Calculations with PET-MAD-S 1.6 in UPET search 8 point defects in crystals that contain zinc for a defect formation energy of 2.509 eV, within 0.080 eV, one candidate at a time.

Earlier calculations give the maximum shift of a host atom of each candidate, as the table below lists.

```
candidate   crystal structure                                                defect  max. shift of a host atom (Å)
Cu2ZnSnS4                 I-4            Cu vacancy (site 1 of 2), cell of 31 atoms                            0.1
MgZn2S3                 I-4m2                     Cu interstitial, cell of 31 atoms                            0.1
ZnCd2HgSe4               P3m1                          Zn vacancy, cell of 31 atoms                            0.2
Zn6SeS5                    Cm      Se-on-S antisite (site 2 of 5), cell of 24 atoms                            0.1
ZnBe3SeO3                  Pm                          Zn vacancy, cell of 31 atoms                            0.2
Zn5TeSe3S                Imm2            Zn vacancy (site 2 of 5), cell of 29 atoms                            0.6
ZnCdTe2                   R3m  Te vacancy (next to 3 Cd and 1 Zn), cell of 27 atoms                            0.8
CaZn2SbAs                P3m1                          Sb vacancy, cell of 29 atoms                            0.4
```

Earlier results indicate that, within point defects in crystals that contain zinc, the defect formation energy is mostly higher where the maximum shift of a host atom is larger. This trend guides the selection. A calculation for the Zn vacancy in ZnBe3SeO3, the first candidate, yields 0.925 eV. To raise the result, the next candidate is the Zn vacancy in Zn5TeSe3S, whose maximum shift of a host atom of 0.6 Å is larger. It gives 2.610 eV. Since the value is too high, the search moves to the Sb vacancy in CaZn2SbAs, whose maximum shift of a host atom is smaller at 0.4 Å. Its result is 2.208 eV. No untried candidate has a maximum shift of a host atom between 0.4 Å and 0.6 Å, the range in which the results so far and the guiding rule place the wanted crystal. The search therefore ends here, after three runs. It comes closest to the target of 2.509 eV with the Zn vacancy in Zn5TeSe3S, at 2.610 eV.